At what biaxial strain in the (0001) plane does the mean nearest-neighbour distance of Al2In3P5 (R3m) come to 2.4805 Å, within 0.0010 Å? Calculations with GFN1-xTB in tblite answer this. The available settings are limited to -1.2, 0, +1.2 and +2.4 %.

The first run, at 0 %, gives 2.4662 Å.

Our current value is too low, and stretching a crystal usually moves its atoms apart. The search therefore moves to +2.4 %, which gives 2.4802 Å.

The result falls within the tolerance, so the search is finished after two runs.